I ask at which biaxial strain in the (110) plane the minimum direct gap of ZnSe (zinc blende) reaches 0.86 eV, within 0.02 eV, and answer it with WC calculations in GPAW. Only the settings 0, +1, +2 and +3 % are open to calculation.

The first run, at 0 %, gives 1.22 eV.

The first run used a setting at one end of the available range, and its result was too high. Only the settings on one side of it are left, so I run +1 % next. It gives 1.10 eV.

Drawing a straight line through the two latest results, I expect the target at roughly +3.0 %. The nearest setting I can use is +3 %. It gives 0.86 eV.

This meets the target of 0.86 eV within the tolerance, so no further run is needed.